### Screening copper-doped crystals for a target substitution energy

We look among 12 copper-doped crystals for one with a substitution energy of 1.324 eV, within 0.200 eV. Each candidate is calculated separately with SevenNet-0 in SevenNet 0.13.0. Previous calculations have already given the distance to the site's neighbours of all candidates, summarised below.

| candidate | crystal structure | defect | mean distance to neighbours (Å) |
|---|---|---|---|
| Al2GaCo2 | P3m1 | Cu-doped, cell of 30 atoms | 2.47 |
| Fe2B | I4/mcm | Cu-doped, cell of 24 atoms | 2.53 |
| ZnHgTeSe | R3m | Cu-doped, cell of 28 atoms | 2.50 |
| Mg3ZnO4 | P2/m | Cu-doped, cell of 32 atoms | 2.16 |
| Zn2Pt | antifluorite | Cu-doped, cell of 24 atoms | 2.54 |
| CdSnO3 | Pnma | Cu-doped, cell of 40 atoms | 2.64 |
| MgGa2O4 | spinel | Cu-doped, cell of 28 atoms | 2.01 |
| HfO2 | P2_1/c | Cu-doped, cell of 24 atoms | 2.15 |
| Hf2NiPtGe2 | P-4m2 | Cu-doped, cell of 24 atoms | 2.57 |
| NiPdSiGe | Pmc2_1 | Cu-doped, cell of 32 atoms | 2.48 |
| PdPtSi2 | Pmc2_1 | Cu-doped, cell of 32 atoms | 2.66 |
| Pd | fcc | Cu-doped, cell of 27 atoms | 2.77 |

What we know from copper-doped crystals is that a larger distance to the site's neighbours tends to come with a lower substitution energy. The choice of candidates follows from this. The first candidate is Cu-doped Hf2NiPtGe2, and its substitution energy comes out as 0.948 eV. With the value too low, the next choice is Cu-doped Zn2Pt, which has a smaller distance to the site's neighbours of 2.54 Å and gives 1.269 eV. The search ends here, since this is the crystal we wanted.